**Search among crystals of three elements for a target band gap**

Aim of this series: pick out, from 13 crystals of three elements, a crystal with a band gap of 3.447 eV within 0.200 eV, calculating one candidate at a time with PBEsol+D3(BJ) in SIESTA. Structures used here came from an earlier relaxation with PBEsol. Listed below is the mean atomic mass of each candidate, known in advance.

| candidate | structure | mean atomic mass (u) |
|---|---|---|
| AlGa2Sb3 | Imm2 | 89 |
| LuAlO3 | P6_3/mmc | 50 |
| AlBiO3 | P6_3/mmc | 57 |
| SrZnF4 | P4/mmm | 38 |
| Ge3SnO8 | Immm | 39 |
| GaInSb2 | P3m1 | 107 |
| NaGaTe2 | I-42d | 87 |
| In6SbP5 | Cm | 80 |
| Si2N2O | Cmc2_1 | 20 |
| Zn4HgS5 | R3m | 62 |
| Li3Ag2F5 | Immm | 33 |
| Cd2SeS | Pmc2_1 | 84 |
| InAlN2 | Pna2_1 | 42 |

Guide for the choice: in earlier results for crystals of three elements, those with a higher mean atomic mass mostly had a smaller band gap.

Run 1 was on Si2N2O. The band gap came to 5.141 eV. Above target, so the search went to LuAlO3, whose mean atomic mass of 50 u is higher. Result: 3.422 eV. The value fell within the tolerance, so the search ended with this crystal.